We determine the pressure for which the lattice parameter b of Li4SiSnP4 (Amm2) comes to 3.219 Å, within 0.010 Å, by a sequence of calculations with PBE in CP2K. At settings other than 0, 3, 6 and 12 GPa, no runs could be done.

The search begins at 0 GPa, where the result is 3.293 Å. The current result is too high, and pressure usually shortens the lattice parameters. This fixes the side on which the next setting is chosen. At 3 GPa the calculation gives 3.224 Å. The result therefore agrees with the target of 3.219 Å within the tolerance, and no further run is needed.